The goal is a band gap of 1.19 eV, within 0.07 eV. We test 10 crystals that contain tin one by one, using PBEsol+D3 in SIESTA 5.4.2. Before these calculations, all structures had been relaxed with PBE. For each candidate, the known mean atomic mass is given below.

| candidate | mean atomic mass (u) |
|---|---|
| Sn3N4 (P6_3/m) | 58.9 |
| Si2GeSn3N8 (Pm) | 42.6 |
| Zn2HgSn3P6 (P-4m2) | 72.8 |
| GeSnO4 (I4_1/a) | 42.6 |
| Mg2GeSnN4 (Pc) | 37.0 |
| Mg2SnO4 (Pbam) | 33.0 |
| Si3GeSn2N8 (C2) | 36.2 |
| SnO2 (Pa-3) | 50.2 |
| SrSnO3 (P4/mbm) | 50.9 |
| ZnCdSn4O6 (Cm) | 62.4 |

Among crystals that contain tin, those with a higher mean atomic mass mostly have a smaller band gap, according to earlier results. The search uses this trend.

1. The first candidate is Mg2SnO4. Its band gap comes out at 2.54 eV.
2. Since the value is too high, we try SrSnO3. Its mean atomic mass of 50.9 u is higher. The result is 1.16 eV.

It meets the target within the tolerance. The search ends after two runs.